Goal: a density of states near the Fermi level of 1.178 states/eV per atom, within 0.020 states/eV per atom, among 9 crystals of space group P4/mmm that contain niobium. Candidates are calculated singly with TPSS in VASP.

Each candidate comes with its mean atomic mass, which is already known:

| candidate | mean atomic mass (u) |
|---|---|
| Sr2TiNbO6 | 41.20 |
| TaNb | 136.93 |
| NbAlC2 | 35.98 |
| NbRu3Si2 | 75.38 |
| TaNbP2 | 83.95 |
| TaNb2Mo3 | 109.10 |
| TaNbC2 | 74.47 |
| Nb2SiN | 56.98 |
| ZrNbPb2O6 | 69.45 |

The choice of candidate rests on a trend from earlier results for crystals of space group P4/mmm that contain niobium. Those with a higher mean atomic mass mostly show a higher density of states near the Fermi level.

1. First comes TaNbC2, whose density of states near the Fermi level is 0.340 states/eV per atom.
2. Too low, so we move to a higher mean atomic mass. For TaNb, with 136.93 u, the result is 1.171 states/eV per atom.

The match is within the tolerance, so the search over crystals is complete.